**Search among antimony-doped crystals for a target substitution energy**

Among 13 antimony-doped crystals, a crystal is sought whose substitution energy is 2.5 eV, within 0.2 eV. Each candidate is calculated in turn with HSE06, using the unnamed code. The table below lists the change in volume per atom for each candidate, taken from earlier calculations.

```
candidate    crystal structure                      defect  change in volume (%)
MgSiN2                  Pna2_1  Sb-doped, cell of 32 atoms                  3.57
GeSn2Te4                   P-1  Sb-doped, cell of 35 atoms                  0.38
Zn4CdTe4Se                Imm2  Sb-doped, cell of 50 atoms                  0.94
Ti6SiGe2                 P-62m  Sb-doped, cell of 54 atoms                  1.18
Nb5Si3                P6_3/mcm  Sb-doped, cell of 32 atoms                  1.67
In4CuAg3Te8                P-4  Sb-doped, cell of 32 atoms                 -0.30
In8As5N3                 I-4m2  Sb-doped, cell of 32 atoms                  1.60
Al4C3                     R-3m  Sb-doped, cell of 63 atoms                  3.92
Ga2S3                       Cc  Sb-doped, cell of 40 atoms                  2.13
Zr3Ti3SiGe2              P-62m  Sb-doped, cell of 54 atoms                  0.72
Cu3AsS4                 Pmn2_1  Sb-doped, cell of 32 atoms                  2.20
ScInTe2                    R3m  Sb-doped, cell of 28 atoms                 -0.98
CaP                      P-62m  Sb-doped, cell of 72 atoms                  0.95
```

Among antimony-doped crystals, a larger change in volume per atom has in earlier results mostly gone with a higher substitution energy. The search makes use of this. The search begins with Sb-doped CaP. Its substitution energy is calculated as 0.8 eV. The value lies below the target. The next candidate has a larger change in volume per atom: Sb-doped Ga2S3, at 2.13 %, which gives 2.4 eV. This matches the target of 2.5 eV within the tolerance, so the search is complete.